Screening crystals that contain magnesium for a given transverse speed of sound

The aim is to find which of 9 crystals that contain magnesium has a transverse speed of sound of 4.368 km/s, within 0.050 km/s. The transverse speed of sound is calculated for one candidate at a time, with PBE in the unnamed code.

Earlier calculations provide the volume per atom of the candidates. The following table summarises them.

```
candidate           volume per atom (Å³)
MgPb (R-3m)                       26.937
Li2MgSn (P4/mmm)                  19.410
Li2MgHg (P4/mmm)                  18.978
Mg6Te2SeS3 (P31m)                 27.146
MgHfAl2O6 (P4/mmm)                 9.724
MgScTlAg (F-43m)                  21.119
MgZn3Cd2O6 (P31m)                 13.698
Mg3ZnSe3S (R3m)                   25.099
MgCu2SiS4 (Pmn2_1)                19.063
```

Within crystals that contain magnesium, earlier results show a trend. Those whose volume per atom is larger mostly have a transverse speed of sound that is lower. This trend guides which candidate is taken next. The first candidate, Li2MgHg, gives 1.770 km/s. Since the result is too low, MgHfAl2O6 is chosen next for its smaller volume per atom of 9.724 Å³. It yields 4.357 km/s. The result meets the target of 4.368 km/s within the tolerance. This crystal is the one sought, and the search ends after two runs.